We want the biaxial strain in the (001) plane at which KLaTi2O6 (I-42m) has a band gap of 1.792 eV. A deviation of up to 0.020 eV is acceptable. The calculations use PBEsol in GPAW 26.7.0. Only the settings -1.5, 0, +1.5 and +3 % are open to us.

First run: at +1.5 %, the result is 1.872 eV. Too high so far. We cannot yet tell which way to move. The second run, at -1.5 %, yields 2.098 eV.

Fitting a straight line to the last two runs gives about +2.6 %. So the next run is at +3 %. It gives 1.779 eV. That result is close enough to the target of 1.792 eV. The search stops here.